# Which biaxial strain in the (001) plane gives Ca2ScVO6 (I4/m) the wanted mean nearest-neighbour distance

The goal is to find the biaxial strain in the (001) plane at which the mean nearest-neighbour distance of Ca2ScVO6 (I4/m) comes to 2.0004 Å, give or take 0.0009 Å. The tool for this is r2SCAN+rVV10, run in the unnamed code. Runs were possible at a fixed set of values, namely -2, -1, 0, +1 and +2 %.

The search begins at 0 %, which gives 1.9950 Å. The result is too low. Basic physics says that stretching a crystal usually moves its atoms apart. This makes +1 % the sensible next setting. It returns 1.9977 Å.

Following a straight line through the last two points leads to about +2.0 %. The nearest setting on offer is +2 %, and it yields 2.0004 Å. This result is close enough to the target of 2.0004 Å. The search is over after three runs.